## Tuning the maximum atomic spin moment of TaVSe4 (P-6m2) by biaxial strain in the (0001) plane

This search looks for the biaxial strain in the (0001) plane that brings the maximum atomic spin moment of TaVSe4 (P-6m2) to 0.85 μB. A deviation of up to 0.01 μB is accepted. All runs use PBE+D3(BJ) in VASP. Only the settings -1.6, -0.8, 0, +0.8 and +1.6 % were available for the runs.

Run one is at +0.8 %, with a result of 0.87 μB.

The target is lower than this. A second point at 0 % is taken to find the direction. It returns 0.85 μB.

The result is within the tolerance. No further runs are needed.